This section looks at the maximum atomic spin moment of MnCoNiPd (Pmm2). We look for the biaxial strain in the (010) plane where it equals 3.643 μB, within 0.004 μB. All runs use PBE in SIESTA. The runs are limited to -1, 0, +1 and +2 %.

We begin with a run at 0 %. It gives 3.616 μB. This is too low. One run does not show which way to go. So we make a second run at -1 %. It gives 3.587 μB. The last two runs give a linear estimate of about +0.9 %. The nearest available setting is +1 %. It gives 3.646 μB. This is within the tolerance of the target, so the search ends.

The next table shows every run in the order it was done.

```
strain (%),max. spin moment of an atom (μB)
0,3.616
-1,3.587
1,3.646
```